We run UPET with PET-OMat-S on BP (wurtzite) and change the thickness of a film with (11-20) faces until the mean nearest-neighbour distance lands on 1.938 Å, within 0.002 Å. We can only run calculations at 4.8, 8, 11.2 and 14.4 Å, so those are the settings we have to work with.

We start at 4.8 Å and get 1.900 Å.

Starting at an end of the range, we get a value that is too low. That leaves one direction to search in. 11.2 Å comes next and gives 1.930 Å.

We're heading the right way and need to go further, so we run 14.4 Å and get 1.938 Å.

That falls inside the tolerance around the target, and we are done after three runs.